### A search among crystals of space group R-3m for a given mean nearest-neighbour distance

To identify which of 12 crystals of space group R-3m has a mean nearest-neighbour distance of 2.185 Å, within 0.030 Å, candidates are calculated singly with PW91 in GPAW. The candidates and their known mean atomic mass are as follows.

```
candidate	mean atomic mass (u)
NaScO2	25.0
ScAlN2	25.0
ScInN2	46.9
MgZnO2	30.4
SrMgS2	44.0
ZnPbS2	84.2
ZrVC2	41.5
LiGaO2	27.2
ScGaN2	35.7
AgBiS2	95.2
CaMgS2	32.1
BaMgS2	56.4
```

Earlier results for crystals of space group R-3m show that a higher mean atomic mass mostly comes with a larger mean nearest-neighbour distance. This trend guides the choice of candidates.

The first candidate is MgZnO2, with a calculated mean nearest-neighbour distance of 2.132 Å.

The value lies below the target, so ScGaN2, whose mean atomic mass is higher at 35.7 u, is calculated next. It gives 2.187 Å.

This lies inside the tolerance, which identifies this crystal as the one sought.